The task: find the strain along [1-100] under uniaxial stress at which the volume per atom of LiAgF2 (R-3m) comes to 12.460 Å³, within 0.010 Å³. The runs use MACE-MPA-0 in MACE. Only a limited set of settings is available. It consists of -3, -2, -1 and 0 %.

The first run, at -1 %, gives 12.594 Å³. We know that stretching a crystal usually gives it more volume. The current value is too high. This points to -2 % as the next setting. The result is 12.524 Å³. The linear estimate from the last two runs is -2.9 %. Nearest to that is -3 %, which gives 12.457 Å³. That is close enough to 12.460 Å³. The search stops after three runs.